### A wanted volume per atom for TaWSe2S2 (P3m1) by adjusting the biaxial strain in the (0001) plane

The aim is the biaxial strain in the (0001) plane at which TaWSe2S2 (P3m1) has a volume per atom of 19.836 Å³, to within 0.030 Å³. Calculations use PBE+D3(BJ) in VASP. Runs are restricted to 0, +0.5, +1 and +1.5 %, and the search is confined to these settings.

The search begins at 0 %, with a result of 19.311 Å³. It is known that stretching a crystal usually gives it more volume. Because the current value is too low, the next run used +0.5 % and obtained 19.479 Å³. By a straight line through the last two runs, the target lies at about +1.56 %. Taking the nearest setting, +1.5 %, the result is 19.821 Å³. Since the result is within the tolerance, the search ends.